We want to find the strain along [001] under uniaxial stress at which Ce2AsICl2 (P4mm) has a volume per atom of 25.044 Å³, give or take 0.020 Å³. To find it, we run PBEsol calculations in GPAW. The available settings are limited to 0, +1, +2 and +3 %.

The first run, at 0 %, gives 24.831 Å³. Our current value is too low, and stretching a crystal usually gives it more volume. The search therefore moves to +2 %, which gives 25.052 Å³. The result is close enough to the target, so we are done after two runs.